Calculations with r2SCAN in VASP 6.6.1 are used to search 11 crystals that contain aluminium for one with a formation energy of -0.32 eV/atom, within 0.02 eV/atom. Only one candidate is calculated at a time.

The table below lists the mean nearest-neighbour distance of the candidates, taken from earlier calculations.

| candidate | structure | mean nearest-neighbour distance (Å) |
|---|---|---|
| AlIn7N8 | P-42m | 2.082 |
| Al2AsP | F-43m | 2.397 |
| Al2Ga2SbP3 | Amm2 | 2.403 |
| Al2GaIn3Sb6 | P31m | 2.713 |
| TaNbAl2O8 | Immm | 1.938 |
| Al4AsP3 | Pm-3m | 2.549 |
| Al2GaAsP2 | Imm2 | 2.387 |
| AlGa3As2P2 | Cm | 2.386 |
| Ti2Al6Mo | C222 | 2.651 |
| AlGa3In2Sb3As3 | Cm | 2.548 |
| TaNbAl12W2 | Pmmm | 2.692 |

Among crystals that contain aluminium, a larger mean nearest-neighbour distance has mostly been found to go with a higher formation energy. The choice of candidates is guided accordingly. For Al2Ga2SbP3, taken first, the formation energy comes out as -0.46 eV/atom. As the result is too low, Al4AsP3 is taken next, its mean nearest-neighbour distance of 2.549 Å being larger. The calculation gives -0.33 eV/atom. This crystal meets the target within the tolerance, and no further candidates are examined after two runs.